LaAlO3 (R-3c): setting the density by pressure

Goal: find the pressure at which LaAlO3 (R-3c) has a density of 6.65 g/cm³ within 0.01 g/cm³, using PBEsol calculations in Quantum ESPRESSO 7.5. Sampling is restricted to 0, 1.5, 3 and 4.5 GPa, with nothing in between.

With 0 GPa as the starting point, the value is 6.56 g/cm³. Next is 3 GPa, chosen because pressure raises the density and the value so far is too low. It gives 6.66 g/cm³. This falls within the tolerance, so the search for 6.65 g/cm³ ends with two runs. By interpolation, the setting for exactly 6.65 g/cm³ is roughly 2.70 GPa.